## Screening crystals that contain phosphorus for a target volume per atom

The search looked for a volume per atom of 22.012 Å³, within 0.500 Å³, among 11 crystals that contain phosphorus. Each candidate was calculated in turn in VASP at the AM05 level. For all candidates, the mean atomic mass was known beforehand:

```
candidate	structure	mean atomic mass (u)
Al3GaAs2P2	R3m	45.31
BaPbPBr	Pmm2	113.85
Li2LaYCu4P4	P-3m1	51.65
B3P2N	Imm2	18.06
YP	rock salt	59.94
In5As2P3	R3m	81.69
Ga3CuP2Te2	P-4m2	73.73
Ga2CuPS2	I-4m2	49.68
Al10Sb3As2P5	Pm	46.99
AlGaPN	Pmm2	35.42
GaP	zinc blende	50.35
```

The choice of candidates followed earlier results for crystals that contain phosphorus, in which a higher mean atomic mass mostly came with a larger volume per atom.

The calculation for Li2LaYCu4P4, the starting candidate, gave 15.035 Å³. A candidate with a higher mean atomic mass was needed because the result was too low. Ga3CuP2Te2, with 73.73 u, gave 23.368 Å³. Drawing a straight line through the previous two results pointed to a mean atomic mass of about 70.14 u. Among those left, YP (59.94 u) was closest. Its result was 21.988 Å³. The crystal therefore met the requirement, and the search stopped here.